### Tuning the minimum optical phonon frequency of Cu2Au (CdI2 type) by strain along [0001] under uniaxial stress

This page records a search for the strain along [0001] under uniaxial stress that brings the minimum optical phonon frequency of Cu2Au (CdI2 type) to 79 cm⁻¹ (tolerance 1 cm⁻¹), using PET-OMAD-S as implemented in UPET 0.3.1. Calculations are available only at -3, -2, -1 and 0 %.

A first calculation at 0 % gives a value of 75 cm⁻¹.

With the first run at the outermost setting and its value too low, only settings on the opposite side are left to consider. The next run, at -1 %, gives 78 cm⁻¹. This value meets the target within the tolerance, and the search is therefore complete.